The mean nearest-neighbour distance of ZnCu (CsCl type) should reach 2.4998 Å within 0.0020 Å. The pressure is varied to find the point. Method: PBEsol, program: Quantum ESPRESSO. Calculations can be done for 0, 2.5, 5 and 10 GPa and for no other settings.

First setting 0 GPa. The value comes out as 2.5143 Å. The result is too high. From physics, pressure usually brings the atoms closer together. That points to 2.5 GPa as the next setting. 2.5 GPa gives 2.5006 Å. This lies within the tolerance. The search ends.